### Biaxial strain in the (0001) plane as a handle on the density of Ba2MnCrO6 (P-3m1)

Using PBE in GPAW, we vary the biaxial strain in the (0001) plane for Ba2MnCrO6 (P-3m1) until its density comes to 5.619 g/cm³, within 0.010 g/cm³. The set of possible settings is limited to -1, 0, +1 and +2 %.

At 0 %, the first result is 5.719 g/cm³.

The current result is too high. We know that stretching a crystal usually lowers its density, so we move to +1 %, and the value there is 5.620 g/cm³. This is within the tolerance, so the search ends here.